Which of 9 crystals that contain cobalt has a density of 8.889 g/cm³, within 0.030 g/cm³? To find out, the density is calculated for one candidate at a time with MEAM in LAMMPS 22 Jul 2025. We already have the mean atomic mass for all candidates, and it is listed below.

| candidate | structure | mean atomic mass (u) |
|---|---|---|
| MnFe2CoNi8 | C2/m | 57.9 |
| CoPd | C2/m | 82.7 |
| CoCu | P4/mmm | 61.2 |
| MnFe2Co2 | Fmmm | 56.9 |
| Mn4FeCo3 | P4/mmm | 56.5 |
| FeCoNi | Imm2 | 57.8 |
| CoCu3 | Pmmm | 62.4 |
| Fe2CoNi | Imm2 | 57.3 |
| Al7Co2Ni5 | P2/m | 42.9 |

In earlier results for crystals that contain cobalt, a higher mean atomic mass has mostly been accompanied by a higher density. We use this trend to decide which of the candidates to examine. The first candidate is CoCu, and its density comes out as 8.729 g/cm³. Since the value lies below the target, we turn to a crystal with a higher mean atomic mass, namely CoCu3 with 62.4 u, and obtain 8.802 g/cm³. The result falls short of the target. We therefore choose CoPd, with its higher mean atomic mass of 82.7 u, and the calculation gives 10.616 g/cm³. At this point the search comes to an end without finding the crystal it was after. Both the guiding rule and the earlier results indicate a mean atomic mass between 62.4 u and 82.7 u, but among the candidates not yet tried there is none whose mean atomic mass lies between these bounds. The closest of the computed values was that of CoCu3, namely 8.802 g/cm³.